Searching crystals of space group Pmmm for a given volume per atom

Out of 9 crystals of space group Pmmm, which one has a volume per atom of 7.35 Å³, within 0.80 Å³? We calculate volume per atom one candidate at a time with PET-OMat-S in UPET 0.3.1.

We start from the mean atomic mass of each candidate, which is already known:

| candidate | mean atomic mass (u) |
|---|---|
| Sr2Tl2PN | 104.8 |
| Cr3AlB4 | 28.3 |
| Cu5Pt | 85.5 |
| Cr3SiO8 | 26.0 |
| Cs2Sn2I3Br3 | 112.4 |
| MnCrB4 | 25.0 |
| Mn2HgGe | 95.8 |
| Al3In | 48.9 |
| TiTaAlRu | 89.2 |

For crystals of space group Pmmm, a higher mean atomic mass has mostly gone with a larger volume per atom in earlier results, so that's a useful guide here.

Our first calculation is for Al3In, and it gives 19.50 Å³.

Since the result is above the target, we pick Cr3SiO8 with its lower mean atomic mass of 26.0 u. That gives 9.49 Å³.

Too high. Next is MnCrB4, whose mean atomic mass is lower at 25.0 u, and it gives 7.56 Å³.

That matches the target of 7.35 Å³ within the tolerance, so this crystal is the one we wanted.